Search over biaxial strain in its plane for a wanted mean nearest-neighbour distance of TlI (single layer)

Calculations with rev-vdW-DF2 in VASP were used to find the biaxial strain in its plane at which TlI (single layer) has a mean nearest-neighbour distance of 3.267 Å, within 0.003 Å. Runs can only be carried out at the following settings: 0, +1.5, +3 and +6 %.

At 0 %, the first run gave 3.298 Å.
Since the first run already used an extreme setting and its value came out too high, the search could only continue in one direction. The next run was made at +1.5 %, which gave 3.284 Å.
The last two runs, joined by a straight line, reach the target at about +3.3 %. The run at +3 %, the nearest available setting, gave 3.269 Å.
With this result the target of 3.267 Å is reached within the tolerance, and the search was ended after three runs.